### Matching an electron affinity specification within films with (001) faces that contain fluorine

Question: which of 9 films with (001) faces that contain fluorine has an electron affinity of 0.919 eV, within 0.200 eV? The electron affinity is calculated for one candidate at a time with PBE in GPAW.

For each candidate, the mean nearest-neighbour distance is already known from earlier calculations:

| candidate | crystal structure | film | mean nearest-neighbour distance (Å) |
|---|---|---|---|
| KF(001) | – | 14 Å, K at the surface | 2.6885 |
| Cs2CdF4(001) | I4/mmm | 22.3 Å | 2.4869 |
| MgF2(001) | Pa-3 | 5.0 Å | 1.9407 |
| HfNF(001) | P-1 | 15.9 Å | 2.0955 |
| CuAgF4(001) | P2_1/c | 5.7 Å | 1.9029 |
| K3Ag2F5(001) | – | 14 Å, Ag at the surface | 2.5483 |
| NaMnF4(001) | P2_1/c | 11.2 Å | 1.9309 |
| NaF(001) | rock salt | 11.7 Å | 2.3427 |
| Rb2K3F5(001) | – | 14 Å, Rb at the surface | 2.7077 |

Earlier results for films with (001) faces that contain fluorine show that those with a larger mean nearest-neighbour distance mostly have a smaller electron affinity. This guides the choice of candidates.

Starting with K3Ag2F5(001) gives an electron affinity of 4.466 eV. The value is above target. A larger mean nearest-neighbour distance should help, so Rb2K3F5(001) (mean nearest-neighbour distance 2.7077 Å) was run next and gives 0.700 eV. Drawing a straight line through the last two points places the target near a mean nearest-neighbour distance of 2.6984 Å. KF(001) (2.6885 Å) is nearest among those left and gives 0.807 eV. The crystal meets the requirement, so no further candidates are checked. Total: three runs.